We seek, among 10 crystals with the wurtzite structure, a crystal whose lattice parameter c equals 6.037 Å to within 0.080 Å, calculating the lattice parameter c of each candidate in turn with UPET using PET-OMat-S.

The following table records the mean atomic mass, already known for every candidate.

```json
[
  {"candidate": "ZnTe", "mean atomic mass (u)": 96.49},
  {"candidate": "BeSe", "mean atomic mass (u)": 43.99},
  {"candidate": "PtS", "mean atomic mass (u)": 113.57},
  {"candidate": "HgSe", "mean atomic mass (u)": 139.78},
  {"candidate": "HgS", "mean atomic mass (u)": 116.33},
  {"candidate": "GaN", "mean atomic mass (u)": 41.87},
  {"candidate": "InN", "mean atomic mass (u)": 64.41},
  {"candidate": "CdS", "mean atomic mass (u)": 72.23},
  {"candidate": "HfN", "mean atomic mass (u)": 96.25},
  {"candidate": "VN", "mean atomic mass (u)": 32.47}
]
```

Since earlier results for crystals with the wurtzite structure show that those with a higher mean atomic mass mostly have a larger lattice parameter c, the mean atomic mass of each candidate offered a guide to where its lattice parameter c would lie.

1. The first calculation, for HgSe, returns 7.253 Å.
2. Because the last value is too high, CdS is chosen next for its lower mean atomic mass of 72.23 u, yielding 6.832 Å.
3. Too high a result leads next to VN, whose mean atomic mass of 32.47 u is lower, and the calculation gives 5.291 Å.
4. Drawing a straight line through the two most recent results places the target at a mean atomic mass of roughly 51.72 u, which leads to BeSe (43.99 u) and a result of 6.018 Å.

The crystal thus satisfies the requirement, and the search concluded after four runs.